# Finding the right maximum zone-centre phonon frequency without LO shift among crystals of space group P-6m2

To find which of 12 crystals of space group P-6m2 has a maximum zone-centre phonon frequency without LO shift of 305.0 cm⁻¹ within 20.0 cm⁻¹, we run PET-OMat-S calculations in UPET 0.3.1, one candidate at a time. The table below summarizes what earlier calculations give for the bulk modulus of each candidate.

```
candidate   bulk modulus (GPa)
TaNb2P3                  189.7
TiTa2Nb2N5               309.7
RbTl6Au4                  33.7
Ti2SiGe                   99.0
Mg4As2Te                  36.1
HfAlWC                   173.8
KHgCO3F                   52.5
Cs2HfPCl                  27.0
La2Co2I                   50.8
Fe7Si4                   173.2
TaNi6Si4                 194.1
Ti4ZnGeC2                131.7
```

Earlier work on crystals of space group P-6m2 suggests a helpful rule for them: where the bulk modulus is higher, the maximum zone-centre phonon frequency without LO shift is mostly higher as well. This guides the choice.

The first candidate is Ti4ZnGeC2, with a maximum zone-centre phonon frequency without LO shift of 635.5 cm⁻¹. That is too high, so we turn to a crystal with a lower bulk modulus: Mg4As2Te, whose bulk modulus is 36.1 GPa. It gives 412.4 cm⁻¹. Since the result is above the target, the next candidate should have a lower bulk modulus. We pick Cs2HfPCl (27.0 GPa), which gives 291.6 cm⁻¹. This crystal fits the target of 305.0 cm⁻¹, which ends the search.